### Fermi velocity of Sc2AlGa (Cmmm) as a function of biaxial strain in the (100) plane

Runs with optB86b-vdW in VASP 6.6.1 are used to find the biaxial strain in the (100) plane at which Sc2AlGa (Cmmm) reaches a Fermi velocity of 3.02 ×10⁵ m/s. A deviation of up to 0.01 ×10⁵ m/s is accepted. These calculations start from structures already relaxed with PBE. The runs are limited to 0, +0.8, +1.6 and +2.4 %.

At 0 %, the first run yields 3.11 ×10⁵ m/s. The first run at an extreme setting gave a value that was too high. This leaves settings on one side only. We therefore try +1.6 %. The result is 3.07 ×10⁵ m/s.

The value moved toward the target but did not reach it. A run further on, at +2.4 %, gives 3.02 ×10⁵ m/s. This is within the tolerance of the target, 3.02 ×10⁵ m/s. The search ends here, after three runs.